# The band gap of Li8HfO6 (R-3) as a function of the biaxial strain in the (0001) plane

Using HSEsol in VASP, we seek the biaxial strain in the (0001) plane for which the band gap of Li8HfO6 (R-3) comes to 6.91 eV, allowing a tolerance of 0.01 eV. The calculations start from structures that had already been relaxed with PBEsol. Only the settings -1.5, 0, +1.5 and +3 % were available for the calculations, and any answer must be drawn from them.

At +1.5 %, the initial run gives 7.05 eV. Since the value is too high and one point gives no direction, we try +3 % next, which yields 6.91 eV. This lies within the tolerance, so the search ends here.